This search covers 16 films with (010) faces. The aim is a net spin moment per atom of 0.53 μB, within 0.09 μB, calculated with PBE in SIESTA 5.4.2, one crystal after another. The table lists the density of states near the Fermi level of every candidate, taken from earlier calculations.

```
candidate        crystal structure                     film  DOS within 0.2 eV of the Fermi level (states/eV per atom)
FeCoB(010)                    Ima2                   10.1 Å                                                        0.8
Fe5Ni(010)                    Cmmm                    6.0 Å                                                        1.1
Fe3Co(010)                    Cmmm                    8.1 Å                                                        0.8
FeNi(010)                     Cmmm                   16.1 Å                                                        0.8
Co3NiCu(010)                  Imm2                    3.5 Å                                                        1.3
Fe3CoNiPt(010)                Amm2                    7.4 Å                                                        1.1
TiAl2CoPt2(010)               Amm2                    7.8 Å                                                        0.6
TiTaO4(010)                   Cmmm                   10.2 Å                                                        0.4
CoNi2Pd(010)                  C2/m                    7.8 Å                                                        1.4
FeNiB2(010)                   Amm2                    4.4 Å                                                        0.7
MnNiP(010)                    Pnma                    5.2 Å                                                        0.7
FeCoB2(010)                   Amm2                    4.3 Å                                                        0.9
CoNi2Ge3(010)                    –  10 Å, Co at the surface                                                        0.6
TaVO4(010)                    Cmmm                    6.7 Å                                                        0.5
FeCo(010)                     Amm2                    6.0 Å                                                        0.9
MnIrSi(010)                   Pnma                    7.7 Å                                                        0.6
```

Earlier results for films with (010) faces show that those with a higher density of states near the Fermi level mostly have a larger net spin moment per atom. This guides the choice of candidates.

1. The calculation for Co3NiCu(010), our first pick, gives 1.24 μB.
2. Above target, so a lower density of states near the Fermi level is next: Fe5Ni(010) (1.1 states/eV per atom) gives 2.43 μB.
3. Against expectation, Fe5Ni(010) takes us further from the target. Clearly the density of states near the Fermi level is not the only factor. We carry on. Since the value is too high, we try TaVO4(010), which has a lower density of states near the Fermi level (0.5 states/eV per atom). Result: 0.33 μB.
4. We need a higher value and turn to TiAl2CoPt2(010), with a higher density of states near the Fermi level of 0.6 states/eV per atom. It returns 0.06 μB.
5. The result for TiAl2CoPt2(010) moves away from the target, against the rule of thumb. So the density of states near the Fermi level is not all that counts, and we continue. Since the value is too low, we try Fe3Co(010), which has a higher density of states near the Fermi level (0.8 states/eV per atom). Result: 2.45 μB.
6. Too high. We pick FeNiB2(010) with a lower density of states near the Fermi level of 0.7 states/eV per atom and obtain 0.47 μB.

The result meets the target of 0.53 μB, so this crystal is the answer.